## Finding the share of P replaced by As that gives AlGa2In2P5 (Cm) the wanted lattice parameter a

At which share of P replaced by As does the lattice parameter a of AlGa2In2P5 (Cm) reach 13.88 Å, within 0.03 Å? We answer this with calculations using SevenNet-l3i5 in SevenNet 0.13.0. For this question, the runs are limited to 0, 40, 60, 80 and 100 %. Other settings cannot be computed here.

The first run, at 0 %, gives 13.36 Å. Here is what we know so far: the first run used the end of the range, and its value is too low. The remaining settings all lie on one side of it. Trying 60 % next, we get 13.65 Å. Good direction, but not enough. We try 100 %, further on, which gives 13.88 Å. That is close enough to the target of 13.88 Å, so the search stops here after three runs.